The task is to find the biaxial strain in the (0001) plane at which Ti3Pd3Si2Ge (P-62m) has a density of 7.48 g/cm³, within 0.01 g/cm³, using PBEsol in SIESTA. Calculations are available only at -3.6, -2.4, -1.2 and 0 %.

The first run, at -3.6 %, gives 7.57 g/cm³. So far the result is too high, and stretching a crystal usually lowers its density. The search therefore continues with -2.4 %, giving 7.48 g/cm³. That is close enough to 7.48 g/cm³. The search needed two runs in all.